**Finding the biaxial strain in the (10-10) plane that gives Zr (hcp) a set density**

Find, with PBE in CP2K, the biaxial strain in the (10-10) plane that gives Zr (hcp) a density of 6.34 g/cm³ within 0.01 g/cm³. Runs are possible only at 0, +1, +2 and +3 %.

The first run, at 0 %, gives 6.48 g/cm³. Value too high. Since stretching a crystal usually lowers its density, next: +1 %, giving 6.41 g/cm³. A straight line through the last two runs reaches the target near +2.0 %. The nearest available setting, +2 %, gives 6.34 g/cm³. This is within the tolerance of the target, so the search ends.